## Tuning the density of Ba3ZrTi2O9 (P-3m1) by share of Ba replaced by Sr

The aim is to find the share of Ba replaced by Sr that gives Ba3ZrTi2O9 (P-3m1) a density of 5.56 g/cm³, to within 0.05 g/cm³. Runs with PBEsol in VASP settle the question. Runs are available only at the following settings: 0, 33.3, 66.7 and 100 %.

Starting at 33.3 %, the calculation gives 5.92 g/cm³. Too high so far. To find out which way to move, a second run is done at 0 %, with a result of 6.24 g/cm³. A straight line through the last two runs reaches the target at about 71 %. The nearest available setting is 66.7 %, which gives 5.58 g/cm³. That is within the tolerance of the target, so the search ends after three runs in total.

Here is the full list of runs, kept in the order in which they were made.

<table>
<tr><th>share replaced (%)</th><th>density (g/cm³)</th></tr>
<tr><td>33.3</td><td>5.92</td></tr>
<tr><td>0</td><td>6.24</td></tr>
<tr><td>66.7</td><td>5.58</td></tr>
</table>